ZnAlAsSe (R3m) and its mean nearest-neighbour distance: a scan of share of As replaced by Sb

Runs with PET-MAD-S 1.6 in UPET are used to determine the share of As replaced by Sb at which ZnAlAsSe (R3m) has a mean nearest-neighbour distance of 2.4333 Å, within 0.0040 Å. Calculations are available only at 0, 33.3, 66.7 and 100 %.

At 33.3 %, the first calculation gives 2.4568 Å. This lies above the target. To establish the direction, a second run is carried out at 66.7 %, which gives 2.4832 Å. The last two runs, joined by a straight line, reach the target at approximately 4 %. The next run is therefore at 0 %, which gives 2.4325 Å. The result is within the tolerance, and no further runs are needed.

All runs described above are listed below in the order in which they were carried out.

```
share replaced (%)  mean nearest-neighbour distance (Å)
33.3                                             2.4568
66.7                                             2.4832
0                                                2.4325
```